Calculations with PBEsol in VASP are made, candidate by candidate, to find which of 13 crystals that contain sulfur reaches a density of 3.557 g/cm³ within 0.200 g/cm³. The mean atomic mass is already known for each candidate and is listed below.

| candidate | mean atomic mass (u) |
|---|---|
| Cd4Te2SeS (I-42m) | 101.98 |
| AlWS4 (Cmmm) | 56.51 |
| Hf2SiGeS2 (P-4m2) | 86.97 |
| AgGaS2 (Pmn2_1) | 60.43 |
| CdSnPb3S5 (I4mm) | 101.30 |
| MgZnSeS (Cc) | 50.18 |
| Sr3CaS4 (Pm-3m) | 53.90 |
| HgSnPb2S4 (P2/m) | 107.74 |
| W2S3O3 (Fmmm) | 63.98 |
| Al2AgAuS4 (P222_1) | 60.88 |
| NaTaS3 (R3c) | 60.02 |
| SiS2 (Cc) | 30.74 |
| Zn6Te5S (P31m) | 88.53 |

Earlier results for crystals that contain sulfur show that those with a higher mean atomic mass mostly have a higher density. For crystals that contain sulfur, this is used to guide the choice.

The search starts with HgSnPb2S4, which gives 7.530 g/cm³. A lower mean atomic mass is sought because the last value is too high. The candidate Sr3CaS4 (53.90 u) is taken and gives 3.482 g/cm³. A value of 3.482 g/cm³ is obtained for Sr3CaS4, within the tolerance of the target, and the search is ended.